The task is to find, among 9 crystals of space group R-3m that contain oxygen, a crystal with a minimum direct gap of 0.76 eV, within 0.10 eV. Each candidate is calculated in turn with PBEsol in the unnamed code.

The table below gives the known mean atomic mass of each candidate.

```json
[
  {"candidate": "MgO", "mean atomic mass (u)": 20.2},
  {"candidate": "Ga2O3", "mean atomic mass (u)": 37.5},
  {"candidate": "CrAuO2", "mean atomic mass (u)": 70.2},
  {"candidate": "NaLaO2", "mean atomic mass (u)": 48.5},
  {"candidate": "CuCrO2", "mean atomic mass (u)": 36.9},
  {"candidate": "CrAgO2", "mean atomic mass (u)": 48.0},
  {"candidate": "RhAgO2", "mean atomic mass (u)": 60.7},
  {"candidate": "ScTlO2", "mean atomic mass (u)": 70.3},
  {"candidate": "CuRhO2", "mean atomic mass (u)": 49.6}
]
```

Earlier results for crystals of space group R-3m that contain oxygen show that those with a higher mean atomic mass mostly have a smaller minimum direct gap. We use this to guide the choice. Our first calculation is for Ga2O3, and it gives a minimum direct gap of 2.90 eV. Too high. We move to RhAgO2, whose mean atomic mass is higher at 60.7 u, and get 0.72 eV. This crystal is the one we were looking for, and the search stops here.